How the share of Bi replaced by Sc must be set to reach the wanted volume per atom in Bi2SeO2 (I4/mmm)

Which share of Bi replaced by Sc gives Bi2SeO2 (I4/mmm) a volume per atom of 17.41 Å³, within 0.20 Å³? Runs with PBEsol in the unnamed plane-wave code settle this. Only 0, 25, 50, 75 and 100 % may be used as settings for the runs.

We start at 75 % and obtain 15.49 Å³. The result is too low. To find the direction a second run is needed: at 50 % it gives 16.62 Å³. Linearly, the target would lie at about 33 %. The closest setting available is 25 %. It gives 17.41 Å³. This falls within the tolerance, which ends the search.